I look among 10 films with (11-20) faces for one with a surface energy of 1.12 J/m² within 0.04 J/m², calculating each candidate in turn with SevenNet-0 in SevenNet 0.13.0. From earlier calculations, I already have the mean nearest-neighbour distance for every candidate:

| candidate | crystal structure | film | mean nearest-neighbour distance (Å) |
|---|---|---|---|
| Li3ZnSn(11-20) | R3m | 4.6 Å | 2.725 |
| AlInBiSb(11-20) | R3m | 9.2 Å | 2.738 |
| La2SO2(11-20) | P-3m1 | 6.1 Å | 2.429 |
| ZnSiN2(11-20) | R3m | 4.6 Å | 1.756 |
| MgZn2Te3(11-20) | P3m1 | 8.9 Å | 2.656 |
| GaInSb2(11-20) | P3m1 | 4.5 Å | 2.697 |
| CdHgS2(11-20) | P3m1 | 6.3 Å | 2.501 |
| WMoN2(11-20) | P3m1 | 5.8 Å | 1.959 |
| TiAl2CoNi2(11-20) | P3m1 | 6.2 Å | 2.438 |
| ZrMoN2(11-20) | P-6m2 | 3.7 Å | 2.060 |

In earlier results for films with (11-20) faces, the surface energy mostly falls as the mean nearest-neighbour distance rises, so a larger mean nearest-neighbour distance points to a lower surface energy. I picked candidates on that basis.

1. My first calculation is for La2SO2(11-20) and gives 0.84 J/m².
2. The last result falls short, so I turn to ZrMoN2(11-20), whose mean nearest-neighbour distance of 2.060 Å is smaller. This gives 0.96 J/m².
3. The result is too low. I move to a smaller mean nearest-neighbour distance and try WMoN2(11-20) (1.959 Å), which gives 1.08 J/m².

This is the crystal I was looking for.